Of 12 crystals of space group P-43m, the one whose Young's modulus equals 113 GPa to within 9 GPa is to be identified. Calculations are done singly, with LDA using CP2K.

The table below lists the volume per atom of the candidates, taken from previous calculations.

```
candidate,volume per atom (Å³)
In3BN4,12.2
Sn5C3,19.1
Si3Ge5,20.9
Si5C3,12.1
Ge7Sn,23.2
TiAl3N4,10.6
Ge5C3,13.7
Cd3HgS4,24.5
SiSn7,31.1
Hg4TeS3,26.9
B4Sb3As,16.4
Si5Sn3,24.1
```

For crystals of space group P-43m, previous results indicate that the Young's modulus is mostly lower when the volume per atom is larger. This is used to order the candidates.

First, B4Sb3As was calculated, giving 234 GPa.

The result exceeds the target. The next candidate is therefore Si5Sn3, whose volume per atom is larger at 24.1 Å³. Its result was 116 GPa.

This identifies the crystal in question, and no further candidates were examined.